Aim of this experiment: find the biaxial strain in the (001) plane that brings the minimum direct gap of Sc2AlInN4 (P2/m) to 1.32 eV (tolerance 0.01 eV). Method: LDA, as implemented in VASP. In this protocol, the allowed settings are fixed to -1.5, -1, -0.5 and 0 %. Intermediate settings cannot be run.

The starting point is 0 %, with a result of 1.39 eV. The first run used a setting at one end of the available range, and its result came out too high. Only settings on one side are left to try, so the next run uses -1 %. It gives 1.32 eV. With this, the target of 1.32 eV is met within the tolerance, and the search stops.